Question: which of 10 crystals of space group Pm has a volume per atom of 12.230 Å³, within 0.400 Å³? The volume per atom is calculated for one candidate at a time, with MS2 in GPAW.

Listed below is the mean atomic mass of every candidate, known in advance.

```
candidate	mean atomic mass (u)
Ni3PdSi2Ge2	60.49
Si5Ge3C4	33.86
Ni3PtSi4	60.44
CoNi3Si2Ge2	54.56
Ni3RuSi2Ge2	59.82
Al2GaInAs3P	61.78
GaInSbAs	95.31
Ga3In3As5N	78.52
Ga3InAs2N2	62.73
Ni2Ir2Si3Ge	82.34
```

Guide for the choice: in earlier results for crystals of space group Pm, mean atomic mass and volume per atom mostly rise together.

Beginning with Ni3PdSi2Ge2 gives 13.168 Å³. The result is above target. Next comes Ni3RuSi2Ge2, whose mean atomic mass is lower at 59.82 u, and it gives 12.849 Å³. To bring the value down, CoNi3Si2Ge2 is chosen (mean atomic mass 54.56 u, lower). Result: 12.345 Å³. Close enough to 12.230 Å³, so this crystal is the answer. Stopped after three runs.